**Finding a suitable Debye temperature among crystals that contain zinc**

Among 10 crystals that contain zinc, we search for one whose Debye temperature equals 282.5 K to within 7.0 K. Each candidate is calculated in turn with r2SCAN in GPAW 26.7.0. Each candidate's volume per atom is known from earlier calculations. These values are shown below.

```
candidate	volume per atom (Å³)
ZnSiBiSb (I2_12_12_1)	28.80
ZnCd2Te3 (P3m1)	32.71
Mg3ZnTeSe2S (Amm2)	26.11
ZnSiAs2 (I-42d)	21.45
HfZn3AlGa2 (C2/m)	17.79
Zn4SeS3 (P-43m)	20.16
CdZnS2 (P-4m2)	22.21
ZnCd3Te2SeS (Pm)	29.20
ZnCdHgTe3 (P3m1)	32.90
MgZn3Se4 (P-4m2)	23.49
```

The choice of candidates is guided by earlier results for crystals that contain zinc, in which a larger volume per atom usually came with a lower Debye temperature.

The search starts with ZnSiAs2, whose Debye temperature is found to be 383.9 K.

As the value is too high, the next candidate should have a larger volume per atom. For ZnSiBiSb, with 28.80 Å³, the calculation gives 239.2 K.

A straight line through the last two results puts the target at a volume per atom of about 26.60 Å³. Among the remaining candidates, Mg3ZnTeSe2S comes nearest, at 26.11 Å³, and it gives 258.3 K.

Fitting a straight line to the last two results places the target at a volume per atom of about 22.70 Å³. Among those left, CdZnS2 with 22.21 Å³ comes closest, and the calculation returns 278.2 K.

This crystal is therefore the one being looked for, and the search stops.